**Which of the crystals that contain zinc has the wanted effective electron mass**

There are 11 crystals that contain zinc to choose from, and the goal is an effective electron mass of 0.43 mₑ within 0.01 mₑ. Candidates are calculated in turn with GLLB-SC in GPAW. All geometries come from an earlier relaxation with r2SCAN. Earlier calculations give the minimum direct gap for every candidate, listed below.

\begin{tabular}{lr}
\hline
candidate & minimum direct gap (eV) \\
\hline
Zn2Hg2SeS3 (P3m1) & 0.95 \\
Zn2BeHg3Te6 (Cm) & 0.54 \\
ZnCd2HgS4 (Pm) & 1.78 \\
ZnCd2SeS2 (Imm2) & 2.20 \\
Mg2Zn2SeS3 (P3m1) & 3.24 \\
ZnCd3Te4 (Pm) & 1.36 \\
ZnSnO3 (Pnma) & 3.15 \\
MgZnSiO4 (C2/m) & 6.02 \\
Mg2ZnO3 (P-3m1) & 5.73 \\
Mg2ZnCdSeS3 (Cm) & 3.76 \\
Zn4TeSeS2 (P3m1) & 0.84 \\
\hline
\end{tabular}

Among crystals that contain zinc, a larger minimum direct gap has mostly gone with a larger effective electron mass in earlier results, so the next candidate is chosen accordingly. I started with Zn2Hg2SeS3 and got an effective electron mass of 0.09 mₑ. That is too low, so the next pick has a larger minimum direct gap: Mg2ZnO3, with 5.73 eV. It gives 0.39 mₑ. The result is below the target, so I moved to a crystal with a larger minimum direct gap, namely MgZnSiO4 at 6.02 eV. It gives 0.43 mₑ. That matches the target within the tolerance, so the search stops with this crystal.